The goal is a mean nearest-neighbour distance of 2.4154 Å for AlInS3 (R3c), within 0.0004 Å. We vary the shear strain between [11-20] and [0001] and calculate with PET-OMAD-S in UPET 0.3.1. Calculations are available only at 0, +1.5, +3 and +4.5 %.

At 0 %, the result is 2.4241 Å. The search began at an end of the available settings. That result exceeds the target. The next candidate is +1.5 %, on the only side left. It yields 2.4215 Å. The last two runs suggest, by a straight line, about +5.0 %. The closest setting we can use is +4.5 %. It yields 2.4157 Å. This is within the tolerance of the target, so the search stops.